## The density of InAs (zinc blende) as a function of the share of In replaced by Al

For InAs (zinc blende), the density depends on the share of In replaced by Al. The aim is a density of 4.9 g/cm³, within 0.1 g/cm³. We calculate it with PBEsol+D3(BJ) in VASP. Calculations are available only at the following settings: 0, 25, 50, 75 and 100 %.

The search starts at 25 %, which gives 5.4 g/cm³. The result lies too high. A single run cannot tell us the direction. A second run at 75 % gives 4.4 g/cm³. A straight line through the last two runs reaches the target at about 50 %. The nearest available setting is 50 %. It gives 4.9 g/cm³. The run at 50 % gives 4.9 g/cm³, which meets the target of 4.9 g/cm³. This required three runs.